Goal: find the strain along [0001] under uniaxial stress at which the density of WS2 (R3m) reaches 8.189 g/cm³, within 0.007 g/cm³. Calculations with GFN1-xTB in tblite 0.8.0 answer this. Possible settings: -1.5, -1, -0.5 and 0 % only.

The first run, at 0 %, gives 8.098 g/cm³. Next run: -0.5 %, chosen because the value is too low and stretching a crystal usually lowers its density. It gives 8.133 g/cm³.

A linear estimate from the last two runs points to about -1.30 %. The closest available setting, -1.5 %, gives 8.204 g/cm³. With the target between the values at -1.5 % and -0.5 %, the run at -1 % gives 8.168 g/cm³. No setting meets the target of 8.189 g/cm³. The results of -1.5 % and -1 %, neighbouring settings, lie on either side of it, but neither is within the tolerance. Closest is -1.5 %, with 8.204 g/cm³. A straight line between the two results reaches 8.189 g/cm³ at about -1.29 %.